Goal: find the shear strain between [110] and [001] that gives PbTe (rock salt) a band gap of 0.855 eV, to within 0.010 eV. Method: rSCAN in GPAW. Runs are possible only at 0, +1.2, +2.4 and +3.6 %.

The first run is at 0 %. It gives 1.020 eV.

The first run used the setting at one end of the range, and its value came out too high. Only settings on one side remain, so +1.2 % is next. It gives 0.936 eV.

The last two runs define a straight line. It meets the target at roughly +2.4 %. At +2.4 %, the nearest setting, we get 0.850 eV.

The result lies within the tolerance, so the search is over.